### CO2 (Cmce): setting the density by changing the pressure

This search looks for the pressure at which the density of CO2 (Cmce) comes to 1.88 g/cm³, within 0.01 g/cm³. Each run uses r2SCAN+rVV10 in the unnamed plane-wave code. Only the values 0, 0.5, 1 and 2 GPa can be sampled in the calculations.

The starting point is 0 GPa. It gives 1.81 g/cm³. The value is too low at this point. We moved to 0.5 GPa, since pressure raises the density. The new value is 1.88 g/cm³. The value is within the tolerance. No further runs are needed. The search took two runs.